Choice of pressure for a target mean nearest-neighbour distance of Li3Ni3AgO8 (R-3m)

We search for the pressure that brings the mean nearest-neighbour distance of Li3Ni3AgO8 (R-3m) to 1.912 Å, within 0.002 Å, using PBEsol calculations in VASP 6.6.1. Runs can be made at 0, 5, 10 and 15 GPa and at no other settings.

The run at 10 GPa comes first and gives 1.924 Å. The value so far is too high. Since pressure usually brings the atoms closer together, the next setting is 15 GPa, which gives 1.912 Å. This satisfies the target within tolerance, and the search ends.